The candidates are 9 crystals that contain aluminium. The goal is an effective electron mass of 0.6 mₑ, within 0.1 mₑ. Each candidate is calculated separately with r2SCAN in VASP. Structure relaxation was done in a separate step with PBEsol. Earlier calculations give the band gap for every candidate. They are listed below.

```
candidate,structure,band gap (eV)
AlGa2In3N6,Cm,1.1
YScAl2O6,P2_1/c,4.0
Sc2AlN3,Cm,1.7
YSc2Al2N5,R-3m,0.8
LaSc2AlO6,P-3m1,3.6
NbAlO4,P2_12_12,2.7
AlGaIn2O6,P-6m2,2.5
AlInP2,R3m,1.7
AlIn2AsP2,Cm,1.5
```

Among crystals that contain aluminium, a larger band gap mostly goes with a larger effective electron mass. The search uses this to choose the next candidate.

1. YSc2Al2N5 is calculated first. It gives 0.3 mₑ.
2. The result lies below the target. The search moves to a larger band gap. The next candidate is Sc2AlN3, with 1.7 eV. It yields 0.6 mₑ.

The target of 0.6 mₑ is met by this crystal. The search stops after two runs.